Which biaxial strain in the (11-20) plane gives VBC (P-6m2) the wanted Fermi velocity?

The aim is a Fermi velocity of 4.00 ×10⁵ m/s for VBC (P-6m2), within 0.03 ×10⁵ m/s, by changing the biaxial strain in the (11-20) plane. Each setting was calculated with LDA, using Quantum ESPRESSO. Since the calculations can only be done at -1.2, 0, +1.2 and +2.4 %, the question really comes down to which of these settings gets closest.

A first run at 0 % gives 4.45 ×10⁵ m/s. The value is too high, but a single run cannot show which way the setting should change. A second run at +1.2 % gives 4.21 ×10⁵ m/s.

Drawing a straight line through the last two results puts the target at roughly +2.2 %. The closest setting I could use is +2.4 %, and it gives 4.00 ×10⁵ m/s. That is close enough to 4.00 ×10⁵ m/s, so no further runs were needed.

For reference, here is every run in the order it was done.

| strain (%) | mean Fermi velocity (×10⁵ m/s) |
|---|---|
| 0 | 4.45 |
| 1.2 | 4.21 |
| 2.4 | 4.00 |